Selecting from crystals that contain lutetium by volume per atom

Which of 14 crystals that contain lutetium has a volume per atom of 10.20 Å³ within 0.60 Å³? The volume per atom is calculated with PBEsol in GPAW 26.7.0, one candidate at a time. Each candidate's mean atomic mass, already known, is listed in the table.

```
candidate  structure  mean atomic mass (u)
LaLuAl2O6      I-42m                    46
BaLu2Hf        P-6m2                   166
LuNbO4          Cmmm                    55
LuTiGe        P4/nmm                    98
LuTlSe2         R-3m                   134
LuY2ScO6          Cm                    49
CaLu2CrO6        R-3                    54
Sr2LuFeO6      Fm-3m                    50
LuAuGe        P6_3mc                   148
Lu2TlAg      Heusler                   166
LuNbO4      I4_1/amd                    55
LuMg3Sc2       P-3m1                    56
LuCd       CsCl type                   144
LuAlIn2       P4/mmm                   108
```

Earlier results for crystals that contain lutetium show that those with a higher mean atomic mass mostly have a larger volume per atom, which guides the choice. LuTiGe comes first and gives 19.30 Å³. The value exceeds the target, so LuY2ScO6, with a lower mean atomic mass of 49 u, comes next and gives 13.82 Å³. Since the result is too high, we turn to a lower mean atomic mass and take LaLuAl2O6 (46 u). It gives 10.40 Å³. This crystal matches the target of 10.20 Å³ within tolerance and is the one sought, found after three runs.